# Control of volume per atom in YB2 (P6/mmm) by biaxial strain in the (0001) plane

Problem: determine the biaxial strain in the (0001) plane that gives YB2 (P6/mmm) a volume per atom of 11.81 Å³ ± 0.04 Å³. Method: MACE-MPA-0, as run in MACE 0.3.16. Calculations are available only at the following settings: -3.6, -2.4, -1.2 and 0 %.

At 0 %, the starting point, the result is 11.95 Å³. The value so far is too high. Since stretching a crystal usually gives it more volume, the next setting is -1.2 %, which gives 11.73 Å³. Results for the neighbouring settings -1.2 % and 0 % enclose the target of 11.81 Å³, but no available setting lies within the tolerance. The best result is that of -1.2 %: 11.73 Å³. A linear estimate places the target at about -0.8 %.